The aim here is to find the biaxial strain in the (0001) plane at which Hf2MoCN2 (P3m1) attains a density of 12.496 g/cm³, to within 0.010 g/cm³. The answer comes from calculations with PBEsol, run in VASP 6.6.1. Calculations are available only at the following settings: -1.5, -1, -0.5 and 0 %.

An initial run is made at 0 %, and it gives 12.290 g/cm³. It is well established that stretching a crystal usually lowers its density. As the current result was too low, the setting -0.5 % was the sensible next choice, and it returned 12.358 g/cm³.

On a linear estimate from the last two runs, the target lies near -1.51 %. The nearest setting on offer is -1.5 %, with a result of 12.495 g/cm³. That is close enough to the target of 12.496 g/cm³, so the search stops after three runs.

The following table summarises each of these runs in turn, from the first to the last.

<table>
<tr><th>strain (%)</th><th>density (g/cm³)</th></tr>
<tr><td>0</td><td>12.290</td></tr>
<tr><td>-0.5</td><td>12.358</td></tr>
<tr><td>-1.5</td><td>12.495</td></tr>
</table>